# Pressure required for a target lattice parameter c of Zn2Sn3O8 (C2/m)

At which pressure does the lattice parameter c of Zn2Sn3O8 (C2/m) reach 5.3846 Å, within 0.0020 Å? Calculations with PBEsol in VASP 6.6.1 answer this. The accessible settings are limited to 0, 1.5, 3 and 4.5 GPa.

At 0 GPa, the first result is 5.4159 Å. Because pressure usually shortens the lattice parameters, a value that is too high calls for a move to 1.5 GPa. That setting gives 5.4044 Å. A linear estimate from the last two runs puts the target near 4.1 GPa. The closest setting available is 4.5 GPa, which gives 5.3843 Å. The result is within the tolerance, so the search stops here, after three runs.